The search concerns MoSi2 (P6_222): which biaxial strain in the (0001) plane gives a mean nearest-neighbour distance of 2.540 Å, within 0.001 Å? It is carried out with PBEsol in VASP 6.6.1. Only the settings 0, +1.2, +2.4 and +3.6 % can be used for runs.

The first run is made at 0 %. Result: 2.553 Å. The result from the first run, made at one end of the settings, is too high. The search is thus confined to one side, and +1.2 % follows. The value obtained is 2.548 Å. A linear estimate from the last two runs puts the target near +3.1 %. The closest setting available is +3.6 %, which gives 2.540 Å. At +3.6 %, 2.540 Å is obtained, which meets the target of 2.540 Å. This took three runs in all.